Strain along [110] under uniaxial stress as a route to a target density in Ba3Ti2TaO9 (P4/mmm)

Calculations with MACE-MPA-0 in MACE are used to find the strain along [110] under uniaxial stress at which Ba3Ti2TaO9 (P4/mmm) has a density of 6.75 g/cm³. A deviation of up to 0.01 g/cm³ is accepted. The search is limited to the settings -1, 0, +1 and +2 %, since runs are possible there and nowhere else.

Starting at +1 %, the calculation gives 6.72 g/cm³. The current result is too low, and stretching a crystal usually lowers its density. The search therefore continues with 0 %, which gives 6.75 g/cm³. That meets the target within the tolerance, so the search finishes with two runs.